### Lattice parameter a of Mg5ZnO6 (Cmmm) as a function of pressure

SevenNet-0 calculations with SevenNet locate the pressure giving Mg5ZnO6 (Cmmm) a lattice parameter a of 4.27 Å (tolerance 0.01 Å). Calculations are available only at 0, 4, 8 and 12 GPa.

The first run, at 8 GPa, gives 4.20 Å. The value is too low. Since pressure usually shortens the lattice parameters, the next setting is 0 GPa, which gives 4.27 Å. This satisfies the tolerance, and the search is complete after two runs.